The mean nearest-neighbour distance of AlGaSbAs (Pmm2) is to be brought to 2.508 Å, within 0.002 Å, by adjusting the biaxial strain in the (001) plane. All runs use PBEsol in VASP. Results can be obtained at -2.4, -1.6, -0.8 and 0 %. Intermediate or additional settings are not available.

Starting at 0 %, the value obtained is 2.526 Å. At this stage the result is too high. It is known that stretching a crystal usually moves its atoms apart. The search therefore moves to −0.8 %, where the value is 2.518 Å. From the last two runs, a linear estimate puts the target at approximately −1.80 %. The nearest setting that can be used is −1.6 %, which gives 2.511 Å. The change was in the right direction but insufficient. Continuing to −2.4 % yields 2.503 Å. Between −2.4 % and −1.6 %, two neighbouring settings, the result passes through the target of 2.508 Å. Neither setting, however, gives a value within the tolerance, so the search finds no match. The nearest value is 2.511 Å, obtained with −1.6 %. Interpolating linearly gives an estimate of about −1.90 % for the target.